We look for the share of In replaced by Al that brings the lattice parameter a of In2CoNi (P4/mmm) to 3.000 Å, within 0.010 Å, calculating each setting with PBEsol in the unnamed plane-wave code. We can only run the calculations at 0, 25, 50, 75 and 100 %.

First setting: 0 %. Result: 3.111 Å. The value from the first run, made at the extreme setting, is too high. With only one direction left, we take 25 % next. The result is 3.048 Å. Following a straight line through the two latest results, the target should lie near 44 %. The run at 50 %, the nearest setting, gives 2.998 Å. That result is close enough to the target of 3.000 Å, and we stop after three runs.

Here is every run from the steps above, listed in the order we made them.

```
share replaced (%)	a (Å)
0	3.111
25	3.048
50	2.998
```